Biaxial strain in the (001) plane required for a target density in ReMo4 (C2/m)

At which biaxial strain in the (001) plane does the density of ReMo4 (C2/m) come to 11.98 g/cm³, to within 0.01 g/cm³? Calculations with PET-OMat-S in UPET 0.3.1 are used to find out. Calculations are available only at the following settings: -1, -0.5, 0, +0.5 and +1 %.

The first run, at 0 %, gives 12.11 g/cm³. The current result is too high. Since stretching a crystal usually lowers its density, the next run uses +1 %, on the side this indicates. It gives 11.98 g/cm³. This is within the tolerance, and the search ends.